Among 16 crystals that contain tellurium, we seek one whose maximum zone-centre phonon frequency without LO shift is 184.6 cm⁻¹ within 20.0 cm⁻¹, calculating candidates one by one with PET-OMat-S in UPET 0.3.1. Earlier calculations give the volume per atom of each candidate, as listed in the table below.

```
candidate    structure  volume per atom (Å³)
Ga2In2Te5S          Cm                 34.06
LiGaTeS           Aem2                 25.48
Hg2Sn2TeSe3       Pmmm                 27.45
Be3Cd2TeS4         R3m                 20.06
RbKLa2Te4         C2/m                 40.80
Mg2Zn2TeSe3       Fmm2                 26.85
CrW2TeO12         Imm2                 13.93
TiWSnTe6            Cm                 29.15
RhTe2             Pnnm                 24.44
Pb5Te2Se2S         R3m                 31.46
IrTeS               Cm                 21.02
Mg3Cd3TeS5        P3m1                 26.09
CsVAs2Te7           C2                 42.33
GeTeO4            Cmmm                 12.28
GeSnTeSe        P4/mmm                 27.93
Cd6TeS5           P3m1                 27.70
```

Which candidate to try is decided with reference to crystals that contain tellurium, for which earlier work shows that a larger volume per atom is mostly accompanied by a lower maximum zone-centre phonon frequency without LO shift. We begin with Mg2Zn2TeSe3, which gives 284.4 cm⁻¹. The value lies above the target, and Pb5Te2Se2S, whose volume per atom of 31.46 Å³ is larger, is tried next. The result is 187.6 cm⁻¹. This crystal therefore meets the requirement, and the search is complete.